**Adjusting biaxial strain in the (001) plane to reach a target density in NiPdRu6Si4 (Pm)**

Calculations with MACE-MPA-0 in MACE are used to find at which biaxial strain in the (001) plane the density of NiPdRu6Si4 (Pm) equals 9.56 g/cm³, within 0.01 g/cm³. Calculations are available only at -2.25, -1.5, -0.75 and 0 %.

Starting at 0 %, the result is 9.41 g/cm³. So far the value is too low. It is known that stretching a crystal usually lowers its density, and this points to -0.75 % as the next setting. The calculation there gives 9.46 g/cm³.

On a straight line through the last two runs, the target falls at roughly -2.25 %. The next run is therefore at -2.25 %, which gives 9.56 g/cm³. The target is reached within the tolerance, and the search finishes here.